**Finding the biaxial strain in the (001) plane at which VC (rock salt) reaches a target in-plane stress**

To locate the biaxial strain in the (001) plane at which VC (rock salt) attains an in-plane stress of -14.2 GPa within 1.0 GPa, we performed PBEsol calculations in VASP 6.6.1 at several settings. Runs are available at -1.6, -0.8, +0.8 and +1.6 % and at no other setting.

We begin at +1.6 %, where the calculation yields 11.4 GPa.

As the current result is too high and more stretching needs more tensile stress, the search continues on the side this indicates, with +0.8 %. That run gives 6.0 GPa.

The linear estimate from the last two runs places the target at roughly -2.19 %, so the next run is made at -1.6 %, the nearest setting available. It gives -13.8 GPa.

This lies within the tolerance around the target of -14.2 GPa, so the search ends here after three runs.

Below, the runs are listed one by one in the order in which they were made.

```
strain (%)	in-plane stress (GPa)
1.6	11.4
0.8	6.0
-1.6	-13.8
```